The aim is to find, among 9 crystals of the Cu3Au type that contain platinum, one with a phonon-limited resistivity at 300 K of 7.2 μΩ cm (tolerance 0.5 μΩ cm). Each candidate is calculated in turn with PBEsol in the unnamed code. Earlier calculations give the following Drude plasma energies for the candidates:

```
candidate	Drude plasma energy (eV)
InPt3	4.95
AgPt3	6.57
CuPt3	6.55
TaPt3	4.37
ScPt3	4.89
ZnPt3	6.47
LuPt3	4.91
TiPt3	2.57
Ag3Pt	7.11
```

Earlier results for crystals of the Cu3Au type that contain platinum show that those with a higher Drude plasma energy mostly have a lower phonon-limited resistivity at 300 K. That guides the choice here.

1. First candidate: TiPt3, with a phonon-limited resistivity at 300 K of 13.6 μΩ cm.
2. The result is too high. TaPt3, whose Drude plasma energy is 4.37 eV and so higher, gives 59.3 μΩ cm.
3. The rule of thumb fails for TaPt3: its result is further from the target, so Drude plasma energy is not all that counts. Since the value is too high, a higher Drude plasma energy is needed. Ag3Pt, with 7.11 eV, gives 2.8 μΩ cm.
4. A linear estimate through the last two runs gives about 6.90 eV in Drude plasma energy. The closest candidate not yet run is AgPt3, at 6.57 eV. It gives 7.5 μΩ cm.

This crystal meets the target within the tolerance. Total: four runs.